The pressure is to be found at which MgScSe2I (I-4m2) has a change in volume per atom of -2.660 %, within 0.400 %. Calculations are done with LDA in SIESTA 5.4.2. Calculations are possible at 1.5, 3, 4.5 and 6 GPa and at no other setting.

A first run at 6 GPa gives -9.966 %. An extreme setting was used first and produced a result below the target. Only one side of the range is left to search. 3 GPa gave -5.553 %. A linear estimate from the last two runs puts the target near 1.0 GPa. The closest setting available is 1.5 GPa, which gives -2.936 %. With this, the target of -2.660 % is matched within the tolerance. The search ends here.